The question is at which biaxial strain in the (100) plane the density of Mg2ZnCl6 (C2/m) reaches 2.731 g/cm³. A tolerance of 0.006 g/cm³ is allowed. Calculations with PBE+D3(BJ) in VASP answer it. The search is limited to the settings -1, 0, +1 and +2 %.

At 0 %, the first run yields 2.768 g/cm³. The value so far is too high. We know that stretching a crystal usually lowers its density. The next setting is therefore +2 %. It gives 2.690 g/cm³.

Draw a straight line through the last two points. It meets the target near +0.9 %. At +1 %, the closest setting, we get 2.728 g/cm³. Target reached: at +1 %, the value is 2.728 g/cm³. The search needed three runs.